The question here is at which biaxial strain in the (001) plane the mean nearest-neighbour distance of BaZrO3 (I4/mcm) reaches 2.2751 Å, within 0.0007 Å. Calculations with rigid-ion Morse in LAMMPS 22 Jul 2025 are used to answer it. The available settings are limited to -0.5, 0, +0.5 and +1 %, and no runs are possible between or beyond them.

A first run at 0 % gives 2.2718 Å. With the result too low, the choice of the next setting follows from the fact that stretching a crystal usually moves its atoms apart. Running +1 % gives 2.2784 Å.

The straight line through the last two points crosses the target at about +0.50 %. Running at +0.5 %, the closest available setting, gives 2.2751 Å. That is within the accepted range of the target, so the search finishes here.